The pressure required for the effective hole mass of SiSn3O8 (Cmmm) to reach 1.522 mₑ, within a tolerance of 0.001 mₑ, is located by a series of LDA runs in SIESTA. Runs could be performed at 0, 5, 10, 15 and 20 GPa only.

An initial run at 0 GPa yields 1.525 mₑ. The value from the first run at an extreme setting was found to be too high, which left settings on one side only. 5 GPa was taken next and gave 1.522 mₑ. This result is within the tolerance, so the search was concluded.